Let me now determine at which biaxial strain in the (001) plane the density of CaH2CClO3 (C2/m) equals 2.338 g/cm³ to within 0.006 g/cm³. I calculate it with PBE, running VASP 6.6.1. My calculations are limited to the following settings: -2, -1, 0, +1 and +2 %.

At +2 % I obtain 2.256 g/cm³. Since the value is too low and stretching a crystal usually lowers its density, I shift to 0 %. The result there is 2.313 g/cm³. A straight line through the last two runs reaches the target at about -0.9 %. The nearest setting available is -1 %, which gives 2.341 g/cm³. The result lies within the tolerance of the target, so I am done after three runs.